This workflow searches 11 crystals of two elements for a bulk modulus of 192 GPa, accepting results within 9 GPa. Each candidate is calculated in turn with PBEsol in the unnamed plane-wave code.

Values of volume per atom from earlier calculations are available for all candidates:

<table>
<tr><th>candidate</th><th>volume per atom (Å³)</th></tr>
<tr><td>ScTe (NiAs type)</td><td>24.55</td></tr>
<tr><td>VMo3 (Fm-3m)</td><td>14.70</td></tr>
<tr><td>VO2 (rutile)</td><td>9.61</td></tr>
<tr><td>TaW7 (Im-3m)</td><td>15.88</td></tr>
<tr><td>Li3Cu (Cu3Au type)</td><td>14.73</td></tr>
<tr><td>HfW2 (cubic Laves)</td><td>17.87</td></tr>
<tr><td>SrEu (Cmmm)</td><td>44.95</td></tr>
<tr><td>Ni7Ru (Fm-3m)</td><td>10.82</td></tr>
<tr><td>Al3Cu (P4/mmm)</td><td>14.67</td></tr>
<tr><td>ThPt2 (cubic Laves)</td><td>19.28</td></tr>
<tr><td>ThAu (Cmcm)</td><td>25.12</td></tr>
</table>

The choice of candidate is guided by earlier results for crystals of two elements: in these, the volume per atom and bulk modulus mostly move in opposite directions, so a larger volume per atom points to a lower bulk modulus.

1. The calculation for ThAu, the first candidate, yields a bulk modulus of 102 GPa.
2. Too low. The next choice is HfW2, whose volume per atom of 17.87 Å³ is smaller, and it yields 234 GPa.
3. Drawing a straight line through the two most recent results points to a volume per atom near 20.18 Å³. We therefore try ThPt2 (19.28 Å³) and obtain 194 GPa.

With this result inside the tolerance, the crystal sought has been found.